## A worked search: minimum direct gap across crystals of space group R3m that contain nitrogen

Here we search among crystals. There are 10 crystals of space group R3m that contain nitrogen to choose from. We want a minimum direct gap of 1.8 eV (within 0.1 eV). Each calculation uses GPAW 26.7.0 with HSE06@PBE and covers one candidate. Before these calculations, each structure was relaxed with PBE. Below is the known mean atomic mass of each candidate.

| candidate | mean atomic mass (u) |
|---|---|
| InBN2 | 38 |
| LiYNCl | 36 |
| B2PN | 17 |
| AgNO3 | 34 |
| LiNO3 | 14 |
| InAlN2 | 42 |
| Si4GePbN8 | 36 |
| HfSi4GeN8 | 34 |
| KNO3 | 20 |
| NaNO3 | 17 |

Among crystals of space group R3m that contain nitrogen, a higher mean atomic mass mostly goes with a smaller minimum direct gap. This guides our choice.

First up: B2PN. We get a minimum direct gap of 2.3 eV. Too high, so the next pick has a higher mean atomic mass. That is KNO3, at 20 u, and it comes out at 5.1 eV. Against expectation, KNO3 moved us away from the target. The mean atomic mass does not settle everything. We continue the search. Since the value exceeds the target, the next candidate should have a higher mean atomic mass. This is InBN2, at 38 u, which yields 1.8 eV. That is our crystal. In total we made three runs.